The goal is a volume per atom of 14.36 Å³ for BaZr2PbO6 (P4/mmm), give or take 0.02 Å³. The question is what strain along [100] under uniaxial stress gets there. We use PBEsol calculations in VASP 6.6.1 to find out. Runs were possible at a fixed set of settings only. These were -2, -1, 0, +1 and +2 %.

The first run is at 0 %. It gives 14.43 Å³. The current value is too high. Here the physics helps, since stretching a crystal usually gives it more volume. The next setting is therefore -2 %. It gives 14.27 Å³. Fitting a straight line to the last two runs gives about -0.9 %. So the next run is at -1 %. It gives 14.35 Å³. This is close enough to the target of 14.36 Å³. The search stops after three runs.